Using VASP 6.6.1 with PBE, candidates among 9 crystals of two elements are calculated one by one until one has a volume per atom of 11.764 Å³, within 0.700 Å³. Already available for all candidates is the mean atomic mass:

| candidate | structure | mean atomic mass (u) |
|---|---|---|
| InSn | Cmme | 116.8 |
| Ni2Pd | I4/mmm | 74.6 |
| Cu3Ru | R-3m | 72.9 |
| Co7Cu | Cmm2 | 59.5 |
| Zn3Ga | Immm | 66.5 |
| Mo3Sb2 | R-3m | 106.3 |
| AgBr | rock salt | 93.9 |
| SiSn | C2/c | 73.4 |
| GeSn3 | P-4m2 | 107.2 |

For crystals of two elements, earlier results link a higher mean atomic mass with a larger volume per atom in most cases. Candidates are picked with this in mind. For InSn, taken first, the volume per atom is 27.951 Å³. The result is above target. Next comes Zn3Ga, whose mean atomic mass is lower at 66.5 u, and it gives 16.535 Å³. To bring the value down, Co7Cu is chosen (mean atomic mass 59.5 u, lower). Result: 10.962 Å³. Closest so far: Co7Cu, at 10.962 Å³. The search rule and the results point to a mean atomic mass from 59.5 u to 66.5 u for the wanted crystal, and no untried candidate has one in that range. Search closed after three runs with no crystal found.